Task: find the biaxial strain in the (001) plane at which InPt5P (P4/mmm) has a density of 17.393 g/cm³ (tolerance 0.030 g/cm³). Method: PBEsol, in GPAW 26.7.0. Given: calculations can be carried out at -1.5, -0.75, 0, +0.75 and +1.5 % and at no intermediate or further setting.

First result, at +0.75 %, is 16.963 g/cm³. It is known that stretching a crystal usually lowers its density. With the value too low, the search moves to -0.75 %, which gives 17.235 g/cm³. The last two runs, joined by a straight line, put the target near -1.62 %. Run at -1.5 %, the closest available: 17.373 g/cm³. The target is 17.393 g/cm³, and this result is within the tolerance. Total: three runs.